At which strain along [1-100] under uniaxial stress does Si3N4 (P6_3/m) have a transverse strain of −0.58 %? A deviation of up to 0.06 % is accepted. The search uses PET-OMat-S calculations run in UPET. Runs are possible only at the following settings: -2.4, -1.2, +1.2 and +2.4 %.

The first setting is −2.4 %. It yields 0.66 %. The last result was too high. It follows from physics that a crystal that is stretched in one direction usually shrinks across it. The search accordingly proceeds to +1.2 %. The run gives −0.31 %.

The last two results define a straight line. It meets the target near +2.2 %. The next run is at +2.4 %, the nearest available setting, and gives −0.61 %. The target of −0.58 % is met within the tolerance. The search stops here.